The task was to find the biaxial strain in its plane that brought the maximum zone-centre phonon frequency without LO shift of WPCl (single layer) to 390.9 cm⁻¹, within 2.0 cm⁻¹. Each run was a PBEsol calculation done in GPAW 26.7.0. We restricted ourselves to 0, +1, +2 and +4 %, because no calculations could be carried out at any other setting.

Our first run was at 0 %. It gave 404.5 cm⁻¹.

We had started at one end of the range, and the result there was already too high. Because no setting lay further out on that side, the search could only continue in the other direction. The next run used +2 % and returned 390.0 cm⁻¹.

Since this was close enough to the target of 390.9 cm⁻¹, no further runs were needed.

Interpolating between the runs, we estimated that exactly 390.9 cm⁻¹ would be reached at about +1.88 %.